We look for a crystal among 9 films that contain tellurium whose ionisation energy is 5.91 eV, to within 0.04 eV. Each candidate is calculated separately with LAK, using VASP. The crystal structures had been relaxed with PBEsol before these calculations.

Previous calculations provide the band gap of all candidates, and we summarise them in the table that follows.

```
candidate,crystal structure,film,band gap (eV)
Pb3Te2Se(110),I4/mmm,12.7 Å,1.4
GaTlTe2(101),I4/mcm,5.3 Å,1.1
CdPbTeSe(11-20),P3m1,6.9 Å,1.9
CdHgTeSe(11-20),–,"9 Å, Se at the surface",1.1
HgCdTe2(11-20),R3m,6.9 Å,1.3
MgCd4Te2Se3(11-20),R3m,4.4 Å,2.5
Cd5Te2SeS2(11-20),R3m,8.7 Å,1.9
RbHfAgTe3(001),P2_1/m,10.0 Å,1.1
Hg2TeSe(110),–,"9 Å, Te at the surface",0.8
```

For films that contain tellurium, earlier results indicate that the ionisation energy is mostly higher when the band gap is larger. The next candidate is chosen with this in mind.

For Hg2TeSe(110), the first candidate, the ionisation energy is 4.85 eV. That is too low, so a crystal with a larger band gap is next: CdPbTeSe(11-20), with a band gap of 1.9 eV. It gives 5.13 eV. Since we are below the target, we move to a larger band gap. MgCd4Te2Se3(11-20), at 2.5 eV, gives 5.88 eV. Hence this crystal is the one we set out to find, and the search ends.